We sought the thickness of a film with (001) faces at which the density of states near the Fermi level of ZrVP (Pnma) reaches 0.923 states/eV per atom, within 0.010 states/eV per atom, using r2SCAN calculations in the unnamed code. The structures employed here were taken from earlier relaxations performed with PBEsol. Runs are available at 3.9, 7.8, 11.7 and 15.6 Å and at no other settings.

We began at 15.6 Å, which yields 0.640 states/eV per atom.
Since the first run was made at an extreme setting and the value obtained was too low, the remaining settings all lie on one side. Of these, 7.8 Å is the next, and it gives 0.799 states/eV per atom.
The last step went in the right direction but not far enough, so the next run was made further on, at 3.9 Å. It gives 0.928 states/eV per atom.
With the target of 0.923 states/eV per atom now matched within the tolerance, the search ends after three runs.